Films that contain indium with a prescribed surface energy

Calculations with r2SCAN+D3(BJ) in the unnamed code, done one candidate at a time, are used to find which of 16 films that contain indium has a surface energy of 1.221 J/m² within 0.100 J/m². From earlier calculations, the mean nearest-neighbour distance of every candidate is already known:

```
candidate         crystal structure    film  mean nearest-neighbour distance (Å)
InBiO3(11-20)                   R3c  11.7 Å                                 2.12
In5AsP3N(010)                  Imm2   4.1 Å                                 2.38
ScInCdO4(11-20)                 R3m   8.5 Å                                 2.08
GaInO3(10-11)                   R-3   8.6 Å                                 1.91
InAu3Sb2(110)                I4/mmm   8.4 Å                                 2.76
ScInN2(10-10)                  R-3m   5.6 Å                                 2.09
ZnAlInO4(11-20)                 R3m   4.9 Å                                 1.88
Sc4InN5(100)                   C2/m   4.6 Å                                 2.00
AlInBiAs(11-20)                 R3m  20.1 Å                                 2.56
AlGaInAs3(010)                 Imm2   4.2 Å                                 2.43
ScAl2InN4(11-20)               P3m1   5.0 Å                                 1.91
GaInP2(11-20)                  P3m1   6.0 Å                                 2.38
Al2GaInN4(100)                  I-4  11.3 Å                                 1.88
InCuSe2(110)                  I-42d  10.2 Å                                 2.42
ScInCu2O4(11-20)              P-3m1   8.1 Å                                 1.88
GaInS3(11-20)                   R3c   9.5 Å                                 2.31
```

Within films that contain indium, earlier results link a larger mean nearest-neighbour distance to a lower surface energy in most cases, which guides the choice of candidates.

Starting with AlGaInAs3(010) gives 0.688 J/m². Since the result falls short of the target, GaInS3(11-20) follows, its mean nearest-neighbour distance being smaller at 2.31 Å. The result is 0.564 J/m². Against expectation, the result for GaInS3(11-20) moves away from the target, so mean nearest-neighbour distance is not the only influence. With the result too low, InBiO3(11-20) is chosen for its smaller mean nearest-neighbour distance of 2.12 Å. It returns 1.267 J/m². With 1.267 J/m², InBiO3(11-20) meets the target of 1.221 J/m². The search took three runs.